The question is which share of S replaced by Se gives ZrSn2S6 (single layer) a formation energy of −0.779 eV/atom, within 0.006 eV/atom. It was answered by calculations with r2SCAN in VASP. Bear in mind that we can only look at 0, 16.7, 50, 83.3 and 100 %, since those are the settings for which runs can be done here.

At 16.7 %, the starting point, the result is −0.862 eV/atom. The result lies below the target. To learn which way to move, a second run was made at 0 %, and it gives −0.878 eV/atom.

That step took the value the wrong way. A run on the other side, at 50 %, yields −0.820 eV/atom. A straight-line estimate through the last two runs lands at about 85 %. Since 83.3 % is the nearest available setting, that was run next, giving −0.782 eV/atom. The search is finished: the result lies within the tolerance, reached in four runs.